The aim is to find the strain along [110] under uniaxial stress that brings the minimum optical phonon frequency of AlAs (zinc blende) to 353.7 cm⁻¹, within 0.4 cm⁻¹. We answer this with PBEsol in the unnamed code. The available settings are limited to -3, -1.5, +1.5 and +3 %.

At +1.5 %, the first calculation yields 348.4 cm⁻¹. This is too low, and a single run does not show which way to go, so we add a run at +3 %. It gives 343.1 cm⁻¹. Reversing direction, we calculate at -1.5 % and find 353.8 cm⁻¹. The search therefore ends after three runs, since the result falls within the tolerance. Interpolation between the runs gives about -1.44 % as the setting for exactly 353.7 cm⁻¹.